Calculations with VASP 6.6.1 at the HSE06 level are used to find the pressure at which LaLuAl2O6 (P-3m1) has a change in volume per atom of −4.890 % ± 0.300 %. Calculations are available only at 5, 10, 15 and 20 GPa.

The first run, at 20 GPa, gives −9.043 %. The search started at an end of the setting range. That run gave a value below the target, so the remaining candidates all lie on one side of it. 15 GPa is next and gives −7.144 %.

Fitting a straight line to the last two results puts the target near 9.1 GPa. The run at 10 GPa, the closest available setting, gives −5.045 %. This value meets the target within the tolerance, and the search is finished after three runs.